# Searching crystals that contain boron for a target minimum direct gap

The question is which of 9 crystals that contain boron has a minimum direct gap of 1.055 eV, within 0.060 eV. The minimum direct gap is calculated with rev-vdW-DF2 in Quantum ESPRESSO 7.5, one candidate at a time. The table below lists the formation energy of each candidate. These values come from earlier calculations.

```
candidate       formation energy (eV/atom)
InB2N3 (R-3c)                      -0.6071
B3SbN2 (R32)                       -0.3650
GaBN2 (Aem2)                       -0.6788
B2PN (Amm2)                        -0.2852
B3PN2 (R32)                        -0.6607
YAlB2N4 (P3m1)                     -0.4399
BSb (P-6m2)                         0.8549
Al3B5N8 (Amm2)                     -0.9684
B3AsN2 (R32)                       -0.5306
```

For crystals that contain boron, earlier data link formation energy and minimum direct gap in opposite directions. A higher formation energy mostly comes with a smaller minimum direct gap. The search follows this link.

Candidate one is InB2N3. Its calculated minimum direct gap is 2.190 eV. The value exceeds the target. The search moves to a higher formation energy. B2PN has -0.2852 eV/atom and gives 0.972 eV. A linear estimate from the last two results points to a formation energy near -0.3071 eV/atom. The closest remaining candidate is B3SbN2 (-0.3650 eV/atom). Its result is 1.066 eV. This crystal meets the target. No further candidates were checked.